The question here is which volume per atom brings the pressure of Re (Pm-3m) to -12.9 GPa within 0.6 GPa, and we address it with LDA in VASP. Because the runs could be performed only at 15.722, 17.032, 17.18, 17.687 and 18.343 Å³, the search for the wanted value is restricted to these settings.

The first run, at 18.343 Å³, gives -26.5 GPa. The value so far was too low. Because a smaller volume means a higher pressure, the next run used 17.18 Å³, which gave -12.7 GPa. This lies within the tolerance, so the search ends here. Between the calculated points, a value of exactly -12.9 GPa would correspond to about 17.197 Å³.